The question was at which biaxial strain in the (0001) plane the mean nearest-neighbour distance of Li8VO6 (R-3) reached 1.9133 Å, within 0.0020 Å. It was answered with PBE calculations in SIESTA 5.4.2. Runs were available for -2, -1, 0, +1 and +2 %, and only for these.

At 0 %, the starting point, the result was 1.9393 Å. The value so far was too high. Because stretching a crystal usually moves its atoms apart, the next run used -2 %, which gave 1.9138 Å. This lay close enough to 1.9133 Å, and the search was ended after two runs.